Finding the biaxial strain in the (0001) plane that gives MoS2 (P6_3/mmc) a set band gap

Target: a band gap of 0.657 eV for MoS2 (P6_3/mmc), within 0.010 eV. Calculations with MS2 in GPAW search over biaxial strain in the (0001) plane. All crystal structures had first been relaxed with PBE+D3(BJ). The search is limited to runs at -2, -1, 0, +1 and +2 %.

The search starts at 0 % and gets 0.876 eV. This is above the target. To find the direction, a second run follows at -2 %, giving 0.930 eV. The last step went the wrong way, so +2 %, on the other side, is next. It gives 0.660 eV. That meets the target of 0.657 eV within tolerance. The search stops here, after three runs.

Every run described, listed in order:

\begin{tabular}{lr}
\hline
strain (\%) & band gap (eV) \\
\hline
0 & 0.876 \\
-2 & 0.930 \\
2 & 0.660 \\
\hline
\end{tabular}